This section reports on a search for the strain along [0001] under uniaxial stress at which Rh (hcp) attains a transverse strain of 0.40 %, with a tolerance of 0.04 %. All runs use GFN1-xTB in tblite. It should be noted that results can be obtained only at -1, -0.5, +0.5 and +1 %.

The initial run was made at -0.5 % and produced 0.18 %. The value obtained so far is too low. Since a crystal that is stretched in one direction usually shrinks across it, the next run was made at -1 %, which gives 0.41 %. The tolerance is met, and the search is accordingly closed.